For MoTe2 (P6_3/mmc), we search for the biaxial strain in the plane normal to [001] that gives a pressure of 1.5 GPa within 0.1 GPa, using PBEsol in the unnamed plane-wave code. A run is possible at -2.4, -1.8, -1.2 and -0.6 %, and at no setting in between or beyond.

At -2.4 %, the first calculation yields 3.1 GPa. The current value is too high, and stretching a crystal lowers the pressure in it. The search therefore continues with -1.2 %, where it finds 1.5 GPa. With this result inside the tolerance, the search is complete.